For ZrTiN2 (P4/mmm), we look for the biaxial strain in the (001) plane at which the strain normal to the plane comes to −1.131 %, allowing a deviation of 0.100 %. Each run uses PBE in Quantum ESPRESSO 7.5. Calculations are available only at the following settings: -2.4, -1.2, +1.2 and +2.4 %.

We begin at +1.2 % and obtain −0.602 %.

So far the result is too high. We know that a crystal that is stretched in a plane usually gets thinner across it. Following that, the next run uses +2.4 % and yields −1.079 %. We have reached the target of −1.131 % within the tolerance, so we stop.